**Which of the crystals that contain lithium has the wanted band gap**

Among 17 crystals that contain lithium, we look for a band gap of 3.298 eV with a tolerance of 0.100 eV. The band gap of each candidate is calculated with PBEsol in SIESTA, one at a time. Before choosing, we collect what is already known. Earlier calculations provide the formation energy for each candidate:

```
candidate	structure	formation energy (eV/atom)
Li3Sb	P6_3/mmc	-0.64
LiNiO2	Fd-3m	-1.47
LiAlS2	I-42d	-1.31
LiGaSe2	I-42d	-0.91
Li16TaNbP8O	R3	-0.82
LiCuPd2	Heusler	-0.25
Li2Ga2SnAs	P3m1	-0.29
Li2NiCuO4	I-4m2	-1.27
Li4AlGa3O8	C2	-2.24
Li4Zn4As3P	P-43m	-0.50
Li3PS4	Pmn2_1	-0.99
LiMg	CsCl type	-0.07
LiInS2	R-3m	-1.01
Li4S3O	P3m1	-1.11
LiTaGaS4	Imma	-1.07
Li4Au2GePb	R3m	-0.44
LiLuF4	I4_1/a	-3.85
```

For crystals that contain lithium, earlier results give a useful rule: when the formation energy is higher, the band gap is mostly smaller. The choice below follows this rule. First, Li4Zn4As3P is calculated. The result is a band gap of 0.954 eV. The value is short of the target, so a crystal with a lower formation energy comes next. For LiAlS2, with -1.31 eV/atom, the result is 3.320 eV. The value is within the tolerance. This crystal is therefore the one sought, and the search ends after two runs.